Setting the mean nearest-neighbour distance of Mn2Co2N (P4/mmm) by adjusting the biaxial strain in the (110) plane

Problem: find the biaxial strain in the (110) plane for which the mean nearest-neighbour distance of Mn2Co2N (P4/mmm) is 2.011 Å, within 0.002 Å. Method: calculations with PBEsol, carried out in GPAW 26.7.0. Only the settings -2, -1, 0, +1 and +2 % are available for the runs, so the answer has to be one of these.

At 0 %, the first calculation gives 1.996 Å. The value so far is too low. Since stretching a crystal usually moves its atoms apart, the next setting to try is +2 %, which gives 2.012 Å. Since this value lies within the tolerance, no further run is needed. An interpolation between the runs places exactly 2.011 Å at about +1.88 %.